Finding the thickness of a film with (100) faces that gave ZrHfN2 (Pmmn) a set mean nearest-neighbour distance

Task: find the thickness of a film with (100) faces at which the mean nearest-neighbour distance of ZrHfN2 (Pmmn) reached 2.10 Å, within 0.01 Å. Calculations were run with PBEsol in Quantum ESPRESSO 7.5. We could run the calculations at 4.7, 6.3, 7.9 and 9.4 Å, and at no other settings.

Run 1 was made at 9.4 Å and gave 2.17 Å. The result of the first run, made at an end of the range of settings, was too high. That left only the settings on one side. 7.9 Å was tried next and gave 2.15 Å.

The change went toward the target but did not reach it. A run further on, at 6.3 Å, gave 2.13 Å. Right direction, too short a step. Continued to 4.7 Å: 2.10 Å. That met the target within the tolerance. The search was closed after four runs.